# Search over biaxial strain in the (100) plane for a chosen mean nearest-neighbour distance of SiO2 (Imma)

I want to know at which biaxial strain in the (100) plane the mean nearest-neighbour distance of SiO2 (Imma) reaches 1.627 Å, within 0.001 Å. I answer this with PBE calculations in CP2K 2026.2. The available runs cover -0.8, 0, +0.8 and +1.6 % and nothing in between.

At +0.8 % the result is 1.622 Å.

With the value too low, I used what is known from physics: stretching a crystal usually moves its atoms apart. That pointed me to +1.6 %, and the run gave 1.627 Å. This result meets the target within the tolerance, and two runs were enough.